Which strain along [0001] under uniaxial stress brings the maximum atomic spin moment of CoIr (R-3m) to 1.43 μB, give or take 0.01 μB? The calculations below, done with optB88-vdW in SIESTA 5.4.2, settle it. All calculations start from structures already relaxed with PBEsol. Keep in mind that calculations could only be done for -2.4, -1.2, 0, +1.2 and +2.4 %.

The first run, at 0 %, gives 1.37 μB.
That is too low, and one run doesn't show which way to go, so the second run is at -1.2 %. It gives 1.33 μB.
On the other side, at +1.2 %, the result is 1.40 μB.
The last two results, joined by a straight line, hit the target at roughly +2.2 %. So next is +2.4 %, giving 1.43 μB.
With that, the target is met within tolerance and no further runs are needed.